The task is to determine at which biaxial strain in the (010) plane the density of WMoSi2Ge2 (Cm) comes to 9.39 g/cm³ within 0.01 g/cm³. Each run is a SevenNet-l3i5 calculation in SevenNet. We are restricted to the settings -3, -2, -1 and 0 %, and no other runs can be performed.

We begin at 0 % and obtain 9.13 g/cm³. At this stage the value is too low. It is known that stretching a crystal usually lowers its density, and so the setting −1 % should bring the value closer to the target. The run gives 9.22 g/cm³. If the last two results are joined by a straight line, the target falls at about −2.9 %. We calculate at −3 %, the available setting nearest to it, and get 9.39 g/cm³. Since this is close enough to the target of 9.39 g/cm³, no further runs are needed.